Here we search for the biaxial strain in its plane that gives GaInSeS (single layer) a band gap of 1.783 eV, with a tolerance of 0.006 eV, by running WC calculations in PySCF. Before these calculations, the crystal structures had been relaxed with a different method, r2SCAN. Runs are available at -0.75, 0, +0.75 and +1.5 % and at no other settings.

Our starting point is 0 %, which gives 1.742 eV. The value is below the target, but a single run does not show the direction. A second run at -0.75 % gives 1.779 eV. This result is close enough to the target, so the search stops after two runs.